# Setting the share of In replaced by Al to get the target density for In4SbAsP2 (Pmm2)

I wanted to find the share of In replaced by Al at which In4SbAsP2 (Pmm2) has a density of 3.8 g/cm³ (tolerance 0.1 g/cm³), so I ran VASP 6.6.1 with PBE at several settings. I can't choose the setting freely. The runs can be done at 0, 25, 50, 75 and 100 % and at no other values.

The first calculation was at 50 %. It came out at 4.3 g/cm³. Since the value was too high and one run says nothing about the direction, I checked 0 % too and found 5.0 g/cm³. The last two runs, joined by a straight line, point to about 86 %. I went with 75 %, the closest I could do, which gave 3.8 g/cm³. This meets the target of 3.8 g/cm³ within the tolerance, and I ended the search after three runs.